The question is this. At what pressure does the density of CO2 (rutile) reach 2.181 g/cm³, within 0.020 g/cm³? We answer it with r2SCAN+rVV10 calculations in the unnamed code. Only a fixed set of settings is allowed: 0, 2, 4 and 6 GPa.

To begin, we take 0 GPa. This yields 1.806 g/cm³. The current value is too low. It is known that pressure raises the density. This points towards 2 GPa, which gives 2.040 g/cm³.

Fit a straight line to the last two points. It meets the target at about 3.2 GPa. So the next run is at 4 GPa, the nearest setting, and gives 2.187 g/cm³. The result falls within the tolerance. No further runs are needed.